The aim is to identify which of 12 crystals of space group Imm2 has a shear modulus of 31.3 GPa, to within 2.0 GPa. The shear modulus is calculated with MACE-MPA-0+D3(BJ) in MACE, one candidate at a time. Earlier calculations provide the mean nearest-neighbour distance for every candidate. These values are collected below.

\begin{tabular}{lr}
\hline
candidate & mean nearest-neighbour distance (Å) \\
\hline
Be4CdTe4S & 2.352 \\
SrSc2TiO6 & 1.981 \\
Ga2BP3 & 2.111 \\
WMo3S8 & 2.406 \\
Al2GaAs3 & 2.454 \\
HfTiSn2O8 & 2.013 \\
Mg2Zn2SiSnO8 & 1.886 \\
Al2GaAsP2 & 2.370 \\
W2TeS3 & 2.458 \\
SiGeSn2O8 & 1.868 \\
Ga2InN3 & 1.978 \\
BaSc2TiO6 & 1.995 \\
\hline
\end{tabular}

The choice of candidates draws on earlier results for crystals of space group Imm2, which indicate that a larger mean nearest-neighbour distance mostly goes together with a lower shear modulus.

The search begins with SiGeSn2O8, for which the calculation gives 91.5 GPa. The result is above the target, which points to a crystal with a larger mean nearest-neighbour distance. For Al2GaAs3, with a mean nearest-neighbour distance of 2.454 Å, the value obtained is 35.7 GPa. This value is too high, so a crystal with a larger mean nearest-neighbour distance is considered next: W2TeS3, whose mean nearest-neighbour distance is 2.458 Å. It gives 32.2 GPa. This crystal is therefore the one that was sought, and the search ends after three runs.